## Which of the crystals of three elements has the wanted minimum direct gap?

Our aim was to find a candidate among 8 crystals of three elements with a minimum direct gap within 0.100 eV of 2.497 eV. The calculations were done one crystal at a time in CP2K with revPBE+D3(BJ). The geometries were relaxed first, using r2SCAN, and then kept fixed for these calculations. The table below lists the mean atomic mass of each candidate, which we already know.

| candidate | structure | mean atomic mass (u) |
|---|---|---|
| Na2CO3 | C2/m | 17.66 |
| KAu3S2 | C2/m | 115.69 |
| AlInS3 | Cm | 47.60 |
| AlInSe3 | Cm | 75.74 |
| Si2GeC5 | Cm | 23.61 |
| Si5GeN8 | Cc | 23.22 |
| Mg4PBr5 | P-62m | 52.77 |
| AlInO3 | Cm | 37.96 |

Previous results for crystals of three elements suggest that the mean atomic mass and the minimum direct gap tend to move in opposite directions: a higher mean atomic mass mostly means a smaller minimum direct gap. We let this guide our choice.

1. The first candidate is Si5GeN8, and its minimum direct gap comes out as 4.528 eV.
2. The value is above the target, so we picked Mg4PBr5, which has a higher mean atomic mass (52.77 u). Its result is 2.439 eV.

That is close enough, so this is the one.